Using VASP with PBEsol, a series of runs for Y3TaO7 (C222_1) was made to locate the biaxial strain in the (001) plane that gives a density of 6.21 g/cm³ to within 0.03 g/cm³. Runs are restricted to -3, -1.5, 0, +1.5 and +3 %.

Starting at 0 %, the calculation yields 6.45 g/cm³. It is known that stretching a crystal usually lowers its density. With the current value too high, +1.5 % is chosen next and yields 6.32 g/cm³. Joining the last two runs by a straight line gives an estimate of about +2.8 %, and the closest setting that can be used, +3 %, gives 6.20 g/cm³. The result meets the target of 6.21 g/cm³ within the tolerance, which ends the search.

For reference, the runs discussed above are summarized below in chronological order.

| strain (%) | density (g/cm³) |
|---|---|
| 0 | 6.45 |
| 1.5 | 6.32 |
| 3 | 6.20 |